### Finding the pressure at which Cu3Au4PdSn4 (C2/m) reaches a target density

For Cu3Au4PdSn4 (C2/m), the pressure is varied until the density comes to 12.3 g/cm³, within 0.1 g/cm³. The calculations use r2SCAN in the unnamed code. The available settings are 0, 1.5, 3 and 6 GPa, and runs at any other setting are not possible.

The first run, at 0 GPa, gives 11.8 g/cm³. Value too low. The correction follows from the fact that pressure raises the density, so 3 GPa is run next and gives 12.1 g/cm³. A straight line through the last two runs reaches the target at about 5.0 GPa. The nearest available setting is 6 GPa, which gives 12.4 g/cm³. This matches the target within tolerance. Three runs in total.

All runs described above are listed below in the order in which they were made.

| pressure (GPa) | density (g/cm³) |
|---|---|
| 0 | 11.8 |
| 3 | 12.1 |
| 6 | 12.4 |